### Matching a required density of CdPbAs2 (P-4m2) through the pressure

This search looked for the pressure that gave CdPbAs2 (P-4m2) a density of 7.139 g/cm³, within 0.050 g/cm³. The density was calculated with PBE, using VASP 6.6.1. For this question, the available settings were 0, 2, 4 and 8 GPa, and each run used one of these values.

I started at 2 GPa, which gave 6.527 g/cm³. At this point the value was too low. From physics, pressure raises the density. Following this, 8 GPa was run next and gave 7.173 g/cm³. As this was close enough to 7.139 g/cm³, the search was finished.